Target: an effective hole mass of 1.12 mₑ, within 0.03 mₑ, among 11 single layers. Candidates are computed one by one using rev-vdW-DF2 in VASP.

Earlier calculations give the minimum direct gap of each candidate:

```
candidate,minimum direct gap (eV)
GaInS3,2.00
Sb4Se3S3,1.12
CdSnI3Br,2.26
BiSb5Te9,0.96
AgBiP2Se6,1.44
WMoTe2S2,1.36
In2IBr,1.95
WSe2,1.62
ZnPS3,2.53
HfSnO3,3.91
PbSnS2,1.51
```

Following earlier results for single layers, in which a larger minimum direct gap mostly came with a larger effective hole mass, the choice is made accordingly.

1. The search begins with WSe2, at 0.46 mₑ.
2. Since the value is too low, we pick ZnPS3 with its larger minimum direct gap (2.53 eV) and obtain 0.49 mₑ.
3. Below the target, hence HfSnO3 next, whose minimum direct gap of 3.91 eV is larger. Result: 1.64 mₑ.

After three runs, the search stops without a find. Going by the results and the search rule, the minimum direct gap should be between 2.53 eV and 3.91 eV, and none of the remaining candidates has a value in that range. The closest was HfSnO3, with 1.64 mₑ.